Searching among crystals of space group Imma for a chosen formation energy

Which of 9 crystals of space group Imma reaches a formation energy of -0.9226 eV/atom, within 0.0500 eV/atom? To answer this, I computed the formation energy of one candidate at a time with SevenNet-0 in SevenNet.

The following table lists the mean atomic mass, already known for every candidate.

| candidate | mean atomic mass (u) |
|---|---|
| ZnCdSiO4 | 39 |
| ZnCdGeO4 | 45 |
| CoCu2S4 | 45 |
| Ca3GeO | 42 |
| YAlIr | 103 |
| ZnAlGaO4 | 32 |
| Pb4SeS3 | 125 |
| HfMnCo | 97 |
| ZnCdSnO4 | 51 |

Earlier results for crystals of space group Imma show that those with a higher mean atomic mass mostly have a higher formation energy. I used this trend to guide the choice of candidates.

I began with Pb4SeS3 and found a formation energy of -0.5463 eV/atom. Since the result is above the target, the next candidate was YAlIr, with a lower mean atomic mass of 103 u. This gave -0.9000 eV/atom. With this result inside the tolerance, I identified this crystal as the one sought.